The question was which of these 10 crystals that contain tin reaches a band gap of 2.4 eV, give or take 0.1 eV. I worked through them one by one with PBE in Quantum ESPRESSO. The table below gives the mean atomic mass of each candidate, known before the search.

| candidate | structure | mean atomic mass (u) |
|---|---|---|
| Cu2SnSb | P-6m2 | 91.9 |
| Si6SnPb | R3m | 61.8 |
| SnPbO3 | C2/m | 74.8 |
| HfSi2SnO8 | P1 | 40.1 |
| Sn2Pb3Te3Se2 | I4mm | 140.0 |
| BaPtSn | P-6m2 | 150.4 |
| Si3Ge2SnN8 | Pm | 32.9 |
| BaSnO3 | Imma | 60.8 |
| AlMo6Sn | Pm-3 | 90.2 |
| GeSn | Imm2 | 95.7 |

Among crystals that contain tin, a higher mean atomic mass has mostly gone with a smaller band gap in earlier results. I let that steer which candidate to try. I began with BaSnO3 and found a band gap of 0.5 eV. That was too low. I tried Si3Ge2SnN8 next, with a mean atomic mass of 32.9 u, which is lower, and found 2.4 eV. So this is the crystal I was looking for, and I stopped after two runs.